For MoS2 (single layer) I looked for the biaxial strain in its plane that gives a mean nearest-neighbour distance of 2.402 Å, accepting a deviation of up to 0.001 Å. The calculations were done with PBEsol in VASP. Runs are available only at -1.6, -0.8, 0, +0.8 and +1.6 %.

The first run, at 0 %, gives 2.391 Å. The value so far is too low. Since stretching a crystal usually moves its atoms apart, I moved to +0.8 %, which gave 2.396 Å.

From the last two runs, a linear estimate points to about +1.76 %, so I chose +1.6 % as the nearest available setting. It gives 2.402 Å. This value is acceptable, and I stopped the search.